## Selecting among crystals that contain tellurium by band gap

The question here is which of 10 crystals that contain tellurium has a band gap of 4.2 eV, within 0.1 eV, with the band gap calculated for one candidate at a time at the PBE0@PBE level in GPAW. Before these calculations, all structures were relaxed using PBEsol.

The table below gives the mean atomic mass of each candidate, which is known beforehand.

\begin{tabular}{lrr}
\hline
candidate & structure & mean atomic mass (u) \\
\hline
WTeO6 & R-3 & 50.93 \\
RbYTe2 & R-3m & 107.39 \\
Li2Zn3Te4 & P-43m & 80.05 \\
MgZn5Te6 & P3m1 & 93.07 \\
In2TeS & Pmn2\_1 & 97.32 \\
K2TeI3Cl3 & R3m & 76.98 \\
Cd6TeSe5 & R3 & 99.74 \\
Cd8Te5S3 & P3m1 & 102.09 \\
Mg2Hg3Te5 & Imm2 & 128.84 \\
Cd8TeSe4S3 & R3m & 89.93 \\
\hline
\end{tabular}

Since earlier results for crystals that contain tellurium show that those with a higher mean atomic mass mostly have a smaller band gap, the mean atomic mass of each candidate offered a guide to where its band gap would lie.

Beginning with Cd8TeSe4S3, one obtains a band gap of 2.0 eV. Since the target is undershot, the next candidate is WTeO6, whose mean atomic mass is lower at 50.93 u, and it returns 4.2 eV. This crystal is therefore the one that was sought, and the search ended there.